# Exercise: a search through crystals of space group P2/m for a chosen minimum direct gap

We have 14 crystals of space group P2/m and want the one with a minimum direct gap of 2.83 eV, allowing 0.20 eV. The minimum direct gap is calculated with PBE in Quantum ESPRESSO for one candidate at a time.

The table below lists the formation energy for each candidate, taken from earlier calculations.

```
candidate     formation energy (eV/atom)
ZrTi3O8                          -3.0781
Y4AsClO4                         -2.9958
GaInSnO5                         -1.6669
YSc2InN4                         -1.2698
AlGaCu2O4                        -1.6607
GaInCu2O4                        -1.1875
LaSc2AlN4                        -1.2440
TaVO5                            -2.4511
ZrHfTi2O8                        -3.0521
BaSrSb4O12                       -1.8060
TaNbO5                           -2.7445
NaLiCo2O4                        -1.3764
K6BrCl5                          -1.9738
SrCaLi8B4O12                     -2.4546
```

To choose the next candidate, we use a trend seen in earlier results for crystals of space group P2/m: those with a higher formation energy mostly have a smaller minimum direct gap.

Starting with K6BrCl5, we get a minimum direct gap of 4.72 eV. Since we are above the target, we move to a higher formation energy and try GaInCu2O4, with a formation energy of -1.1875 eV/atom. This gives 0.45 eV. Drawing a straight line through the last two points, we expect the target at a formation energy of about -1.6258 eV/atom. We pick AlGaCu2O4, whose formation energy of -1.6607 eV/atom is nearest, and get 1.31 eV. Since we are below the target, we move to a lower formation energy and try BaSrSb4O12, with a formation energy of -1.8060 eV/atom. This gives 2.89 eV. We are within the tolerance now, so the search stops here with this crystal after four runs.